For BaRuO3 (P6_3/mmc), where does the density hit 7.036 g/cm³, to within 0.010 g/cm³, as we vary the biaxial strain in the (0001) plane? We find out with PBEsol in the unnamed code. Now, runs can be done at 0, +1, +2 and +3 %, but not at any other setting.

Beginning at 0 %, the result is 7.225 g/cm³.

The value so far is too high, and since stretching a crystal usually lowers its density, the next setting to try is +2 %, which gives 7.029 g/cm³.

That does it: at +2 % we get 7.029 g/cm³, which meets the target of 7.036 g/cm³, after two runs.

Exactly 7.036 g/cm³ would come at about +1.93 %, interpolating between the runs.